Candidates are calculated one after another until one has a shear modulus of 33.5 GPa, within 1.0 GPa. The pool holds 8 crystals of space group Pm-3m that contain antimony. The method is PBEsol in VASP.

The formation energy of every candidate is known from earlier calculations. It is listed below.

| candidate | formation energy (eV/atom) |
|---|---|
| Y4SbP3 | −1.468 |
| YSc3Sb4 | −1.007 |
| Mg3SbH3 | 0.230 |
| Sc4Sb3P | −1.030 |
| La4SbP3 | −1.411 |
| Sc4SbP3 | −1.299 |
| Sc4Bi3Sb | −0.789 |
| La4BiSb3 | −1.203 |

Earlier results for crystals of space group Pm-3m that contain antimony show a trend. Those with a higher formation energy mostly have a lower shear modulus. This guides the choice of candidate.

1. Candidate one is La4SbP3. The calculated value is 41.1 GPa.
2. The value is too high. The search moves to a higher formation energy. For Sc4Sb3P, with −1.030 eV/atom, the result is 42.6 GPa.
3. The calculation for Sc4Sb3P did not bring the target closer. Clearly the formation energy does not decide alone. The search continues. Since the value is too high, I chose Sc4Bi3Sb, with a formation energy of −0.789 eV/atom, which is higher. The result is 33.2 GPa.

This crystal meets the target of 33.5 GPa. The search ends here.